Here the question is which of 13 crystals of space group P4/mmm reaches an effective electron mass of 0.33 mₑ, within 0.01 mₑ. We answer it by calculating one candidate after another with PBE in GPAW. The following table reports the band gap of each candidate as known from earlier calculations.

| candidate | band gap (eV) |
|---|---|
| Ba2Sr2TeSe3 | 1.9 |
| NaLiBr2 | 2.9 |
| CsRbGe2Br6 | 0.7 |
| SrLi2PbH6 | 0.3 |
| Tl2SnPbI6 | 0.7 |
| CaMgS2 | 2.1 |
| BaSn3Pb2O9 | 0.8 |
| HfPbSO2 | 1.4 |
| HfSnSO2 | 0.8 |
| Li6BiAs | 0.5 |
| RbNaSn2I6 | 0.4 |
| Cs3Rb2Cl5 | 4.9 |
| CaZrSO2 | 1.9 |

Among crystals of space group P4/mmm, a larger band gap mostly goes with a larger effective electron mass, as earlier results show. The search uses this to pick candidates. We begin with HfSnSO2 and obtain 0.14 mₑ. The value lies below the target, and CaMgS2, with a larger band gap of 2.1 eV, comes next. The calculation yields 0.33 mₑ. The search therefore ends with this crystal, after two runs.